**Screening sheets that contain platinum for a target band gap**

The task is to find, among 11 sheets that contain platinum, a crystal whose band gap is 1.47 eV to within 0.06 eV. Each candidate is calculated in turn with LDA, using GPAW.

For every candidate the mean nearest-neighbour distance is known from earlier calculations, and the table below summarises these values.

```
candidate                          form  mean nearest-neighbour distance (Å)
Pt3Se5S                    single layer                                2.440
ZrPtTe2Se2                 single layer                                2.573
Pt2TeS                     single layer                                2.431
Zr2PtSe6                   single layer                                2.555
Zr2PtSnS8                  single layer                                2.438
PtTeSe                     single layer                                2.573
Pt2SnSe4S2                 single layer                                2.437
ZrPtSe2S2                  single layer                                2.449
ZrPtSe4                    single layer                                2.544
Pt4Te3SeS4                 single layer                                2.465
PtO2        parallel, O over a deeper O                                2.000
```

We can guide the search with a trend seen in earlier results for sheets that contain platinum: where the mean nearest-neighbour distance is larger, the band gap is mostly smaller. We begin the search with ZrPtSe2S2, obtaining a band gap of 0.58 eV. Since we are below the target, the next candidate should have a smaller mean nearest-neighbour distance. We choose Pt2TeS, whose mean nearest-neighbour distance is 2.431 Å, and get 0.00 eV. Contrary to the rule of thumb, Pt2TeS takes us further from the target. Clearly the mean nearest-neighbour distance does not decide everything, and the search goes on. Because the value is below the target, we look for a smaller mean nearest-neighbour distance and take PtO2 (2.000 Å). Its result is 1.50 eV. The search among the crystals is complete, since this one meets the target of 1.47 eV.